### Finding the thickness of a film with (11-20) faces at which ZnTe (wurtzite) reaches a target minimum direct gap

At what thickness of a film with (11-20) faces is the minimum direct gap of ZnTe (wurtzite) equal to 1.902 eV, within 0.020 eV? We answer with PBE runs in VASP 6.6.1. A separate method, PBEsol, was used to relax the structures first. Runs are possible only at 6.4, 8.6, 10.7 and 12.8 Å.

At 8.6 Å, the first run gives 2.161 eV. One run above the target fixes no direction, so a second is made at 6.4 Å, giving 2.288 eV. Moving this way made things worse. A run at 10.7 Å, on the other side, gives 2.005 eV. The last step went the right way but not far enough, so the next run is at 12.8 Å, further on. It gives 1.890 eV. The result meets the target 1.902 eV within the tolerance, so no further run is needed.